For PbO (P4/nmm), the number of layers that gives an ionisation energy of 4.393 eV within 0.010 eV is determined with rVV10, using the unnamed plane-wave code. Runs are restricted to 1, 2, 3 and 4 layers.

A value of 4.361 eV results from the initial run at 4 layers.

2 layers was chosen next and gave 4.473 eV. It was selected because the first run, made at an extreme setting, gave a value that was too low, which leaves only the settings on one side.

Since the target falls between the values at 2 layers and 4 layers, the next run is made at 3 layers, between them. It gives 4.391 eV.

The result is close enough to 4.393 eV, so the search is ended. In total, three runs were made.